Finding the biaxial strain in the (001) plane at which Ga2AsP (P-4m2) reaches a chosen volume per atom

We want to find the biaxial strain in the (001) plane at which Ga2AsP (P-4m2) has a volume per atom of 22.80 Å³, within 0.04 Å³. The runs are done with GFN1-xTB, using tblite. The calculations are limited to a fixed set of settings, namely -1.6, -0.8, 0, +0.8 and +1.6 %, and no values in between are available.

Starting at 0 %, we find 23.16 Å³. The value so far is too high. Since stretching a crystal usually gives it more volume, the next setting should lie on the side this indicates, and so we take -1.6 %, which gives 22.78 Å³.

This is within the tolerance, and the search is complete after two runs. An interpolation between the runs places exactly 22.80 Å³ at roughly -1.516 %.